### Minimum optical phonon frequency across crystals of space group Cmc2_1: looking for a match

I am searching 8 crystals of space group Cmc2_1 for a minimum optical phonon frequency of 33 cm⁻¹, within 6 cm⁻¹, calculating one candidate at a time with LDA in CP2K 2026.2.

For each candidate I already have the mean atomic mass:

| candidate | mean atomic mass (u) |
|---|---|
| MoP2 | 53 |
| In2S3 | 65 |
| Ti2N2O | 28 |
| GaInS3 | 56 |
| GaInSeS2 | 66 |
| In2Te3 | 122 |
| Si5Sn | 43 |
| Si2N2O | 20 |

Previous results for crystals of space group Cmc2_1 link a higher mean atomic mass with a lower minimum optical phonon frequency in most cases, and I choose the next candidate with that in mind.

The first candidate is Si2N2O, and its minimum optical phonon frequency comes out as 193 cm⁻¹.

Too high. I moved to GaInSeS2, whose mean atomic mass is higher (66 u), and got 36 cm⁻¹.

That matches 33 cm⁻¹ within tolerance, so I have my crystal.